The aim is to find the pressure at which ZrTe (Pnma) attains a volume per atom of 23.484 Å³, to within 0.030 Å³. Calculations with LDA in SIESTA provide the answer. Only the settings 0, 1, 2 and 3 GPa enter the calculations, so the answer must come from among them.

The search starts at 1 GPa, where the result is 23.276 Å³. The search now has a value that is too low. Because pressure lowers the volume per atom, it turns to 0 GPa, and this run produces 23.494 Å³. This meets the target of 23.484 Å³ within the tolerance, so no further runs are needed.